Goal: a film height of 2.562 Å for PtSe2 (single layer), within 0.008 Å, by choice of biaxial strain in its plane. The runs are done with RPBE in Quantum ESPRESSO 7.5. The choice of settings is limited to -2, -1, 0, +1 and +2 %.

At 0 %, the first calculation yields 2.624 Å. The result exceeds the target. A second run at +2 % is needed to see the trend, and it yields 2.543 Å. The target is bracketed by 0 % and +2 %. A run at +1 % gives 2.583 Å. No available setting meets the target of 2.562 Å. It lies between the results for the neighbouring settings +1 % and +2 %, but both miss the tolerance. The best of the two is +2 %, which gives 2.543 Å. Linear interpolation places the target near +1.5 %.